Search over share of Zn replaced by In for the maximum gap near the Fermi level of BaZn2O3 (Immm)

Goal: find the share of Zn replaced by In at which BaZn2O3 (Immm) has a maximum gap near the Fermi level of 1.238 eV, within 0.030 eV. We use PBEsol calculations in CP2K. Before these calculations, all structures had been relaxed with r2SCAN. Values are available at 0, 5.56, 10 and 25 %. Other settings have no entries.

The first run, at 10 %, gives 1.054 eV. This is too low. One run does not show which way to go, so a second run is made at 25 %. It gives 0.781 eV.

Going the other way, the next run is at 5.56 %. It gives 1.167 eV. Drawing a straight line through the last two results puts the target near 2.0 %. The closest setting we can use is 0 %. The result is 1.333 eV. The results for 0 % and 5.56 % lie on either side of 1.238 eV. No setting lies between them. Neither result is within the tolerance. The best one is 5.56 %, which gives 1.167 eV. A straight line gives about 3.2 % for the target.